Search over share of As replaced by P for a target formation energy in CaAs3 (C2/m)

Sought here is the share of As replaced by P that gives CaAs3 (C2/m) a formation energy of -0.749 eV/atom within 0.004 eV/atom. The values come from r2SCAN in GPAW 26.7.0. At settings other than 0, 16.7, 66.7, 83.3 and 100 %, no runs can be done.

First run: 66.7 %, giving -0.687 eV/atom. Since the value is too high and a single run cannot tell the direction, 83.3 % is tried next, giving -0.714 eV/atom. Moving further in the same direction, a run at 100 % yields -0.749 eV/atom. This falls within the tolerance, so the search for -0.749 eV/atom ends with three runs.